Runs with PBEsol in VASP 6.6.1 determine the biaxial strain in the (10-10) plane at which Ge2Pb3Te5 (R-3m) has a mean nearest-neighbour distance of 3.0813 Å, within 0.0020 Å. Only the settings -2, -1, 0, +1 and +2 % are available for this search.

Starting at 0 %, the calculation gives 3.0717 Å. The current value is too low. It is known that stretching a crystal usually moves its atoms apart. This points the search to +1 %, and the run there gives 3.0759 Å. By a linear estimate from the last two runs, the target lies at about +2.3 %. At the nearest setting, +2 %, the result is 3.0808 Å. This result is close enough to 3.0813 Å, and the search ends after three runs.

For reference, the table lists each run in the order in which it was performed.

| strain (%) | mean nearest-neighbour distance (Å) |
|---|---|
| 0 | 3.0717 |
| 1 | 3.0759 |
| 2 | 3.0808 |